Which of 12 films that contain arsenic has an ionisation energy of 5.11 eV, within 0.03 eV? We calculate the ionisation energy for one candidate at a time, using PBE in VASP 6.6.1.

Before we begin, it helps to see what is known. Earlier calculations give the following band gaps for the candidates.

```
candidate             crystal structure                    film  band gap (eV)
Al2Ga2BiSb2As(11-20)                  –  9 Å, As at the surface           0.68
AlGa2As2N(010)                     Imm2                   7.7 Å           0.16
In5As2P3(11-20)                     R3m                   4.3 Å           1.71
Al2InAs2P(100)                     Imm2                   6.1 Å           0.45
Al4SbAsP2(11-20)                    R3m                   4.1 Å           1.94
AlGaIn2As4(010)                      Cm                  10.5 Å           0.86
MgSnAs2(110)                      I-42d                   6.5 Å           0.50
AlGa2As3(100)                     I-4m2                   4.1 Å           1.58
AlIn2As3(100)                     I-4m2                   6.4 Å           0.38
AlBAs2(11-20)                         –  9 Å, As at the surface           0.43
AlGa4As5(100)                       I-4                   9.1 Å           0.91
Al2InAs3(11-20)                    P3m1                   8.3 Å           1.21
```

Among films that contain arsenic, a larger band gap has mostly gone with a higher ionisation energy in earlier results. This helps us decide which candidate to try.

We start the search with In5As2P3(11-20) and obtain 5.28 eV. Too high. To bring the value down, we move to a smaller band gap. The next candidate is Al2InAs3(11-20) with 1.21 eV, and it gives 5.21 eV. The last two results define a straight line. It reaches the target at a band gap of roughly 0.50 eV, so we take MgSnAs2(110), with 0.50 eV. The result is 5.09 eV. This is within the tolerance of the target, so this crystal is the one we were looking for.